For TiCu (P4/nmm), the biaxial strain in the (100) plane is to be found at which the volume per atom equals 14.09 Å³ within 0.02 Å³. To this end, a series of calculations is performed in UPET with PET-OMAD-S. Runs were possible at -2.4, -1.2, 0, +1.2 and +2.4 % only, and the discussion below is confined to these settings.

The first calculation, at −1.2 %, gives 13.70 Å³. At +1.2 %, the calculation gives 13.95 Å³. This setting was selected because the preceding value was too low and because stretching a crystal usually gives it more volume. The straight line defined by the last two results crosses the target at roughly +2.5 %. The run at +2.4 %, the nearest setting, gives 14.08 Å³. This lies within the tolerance, and the search therefore ends after three runs.